**Searching crystals that contain aluminium for a target minimum direct gap**

To determine which of 13 crystals that contain aluminium has a minimum direct gap of 1.468 eV (tolerance 0.100 eV), successive RPBE calculations were performed in Quantum ESPRESSO 7.5, one candidate at a time. All calculations were carried out on structures relaxed beforehand with PBE.

The mean atomic mass of every candidate is known in advance and is given in the following table.

```
candidate,mean atomic mass (u)
Al7BN8 (P3m1),19
AlIn2P3 (I-4m2),58
Al7GaN8 (P3m1),23
Al2GaAs2P (I-4m2),51
VAlSn2O8 (I-4),37
AlIn2N3 (I-4m2),50
AlIn2As3 (I-4m2),80
AlGa2Sb3 (P3m1),89
YScAlN3 (Pmmm),34
TiTaAlO6 (P4_2nm),39
Mg3Al2N4 (C2/c),20
Sc3Al2N5 (C2/m),26
Al3Ga2P5 (I-4m2),38
```

In previous work on crystals that contain aluminium, crystals with a higher mean atomic mass were found for the most part to have a smaller minimum direct gap. This observation informed the order in which candidates were examined.

The first candidate, Mg3Al2N4, gave a minimum direct gap of 2.776 eV. Since the value was too high, TiTaAlO6 was calculated next, its mean atomic mass of 39 u being higher. The result was 2.052 eV. Linear estimation from the two most recent results points to a mean atomic mass of about 54 u. Among the remaining crystals, Al2GaAs2P, with 51 u, is closest and gave 1.399 eV. As the value lies within the tolerance, this is the crystal sought, found after three runs.